### Finding the strain along [11-20] under uniaxial stress that gives Si7SnC8 (P3m1) its wanted minimum direct gap

The aim is to find the strain along [11-20] under uniaxial stress at which Si7SnC8 (P3m1) attains a minimum direct gap of 2.20 eV, to within 0.03 eV. Calculations with PBE in GPAW 26.7.0 provide the answer. Runs are available at -3, -1.5, 0, +1.5 and +3 % and at no other settings.

The search starts at 0 %, where the result is 2.25 eV. The first value is too high, but the way down is not yet clear. A run at +1.5 % gives 2.27 eV. A straight line through the last two runs reaches the target at about −3.7 %. The nearest available setting is −3 %, and it gives 1.96 eV. The results at −3 % and 0 % fall on either side of the target. A run at −1.5 %, in between, gives 2.12 eV. The target of 2.20 eV falls between the results for −1.5 % and 0 %, and no setting lies between these two. Neither result is within the tolerance. The best available choice is 0 %, with 2.25 eV, while a straight line between the two results reaches the target at about −0.6 %.